The aim is to find, among 13 crystals of space group Cm, one whose minimum direct gap equals 2.37 eV within 0.09 eV. Candidates are calculated one at a time with GLLB-SC, using GPAW 26.7.0. All structures used here were relaxed beforehand with PBEsol.

The mean atomic mass, known beforehand for all candidates, is given in the table below.

| candidate | mean atomic mass (u) |
|---|---|
| ZnCd6S7 | 68.88 |
| Si5SnC6 | 27.60 |
| InAlSb2 | 96.33 |
| Ge2Bi2Te3SeS | 117.45 |
| Ge3TeSeS | 76.09 |
| Y2ScAlGaN5 | 38.95 |
| Ge2Bi2Te5 | 133.47 |
| BePb4SeS4 | 104.50 |
| ScGaIn2N4 | 50.04 |
| Mg2Sn2SeS3 | 57.65 |
| Mg3PbTe2Se2 | 86.66 |
| YSc5InN7 | 37.61 |
| HgPb4SeS4 | 123.66 |

Earlier results for crystals of space group Cm show that those with a higher mean atomic mass mostly have a smaller minimum direct gap. This guides the choice of candidates.

1. The first candidate is BePb4SeS4, with a calculated minimum direct gap of 1.99 eV.
2. Since the result falls short of the target, the next candidate has a lower mean atomic mass. This is InAlSb2 (96.33 u), which gives 1.09 eV.
3. The value for InAlSb2 lies further from the target than expected from the mean atomic mass. This shows that the mean atomic mass is not all that counts. The search proceeds. Being below the target, the result calls for a lower mean atomic mass. The next candidate, ScGaIn2N4 at 50.04 u, gives 2.06 eV.
4. From the last two results, a linear estimate suggests a mean atomic mass of about 35.25 u. Among the remaining crystals, YSc5InN7 (37.61 u) is closest, and its value is 2.38 eV.

YSc5InN7 gives 2.38 eV, which meets the target, and the search ends.